# Target density of states near the Fermi level for TiRh (P4/mmm): a search over the biaxial strain in the (001) plane

At which biaxial strain in the (001) plane does the density of states near the Fermi level of TiRh (P4/mmm) come to 1.171 states/eV per atom, within 0.006 states/eV per atom? I answered this with calculations using PBEsol in VASP. Only -2, -1, 0, +1 and +2 % can be used as settings.

The first run, at 0 %, gives 1.217 states/eV per atom. The first result exceeds the target. To find out which way to go, I made a second run at +1 % and obtained 1.255 states/eV per atom. A straight line through the last two runs reaches the target at about -1.2 %. The nearest available setting is -1 %, which gives 1.188 states/eV per atom. The change was in the right direction but too small. Going further, to -2 %, gives 1.170 states/eV per atom. This is within the tolerance of the target, so I stopped the search here. An interpolation between the runs places exactly 1.171 states/eV per atom at about -1.94 %.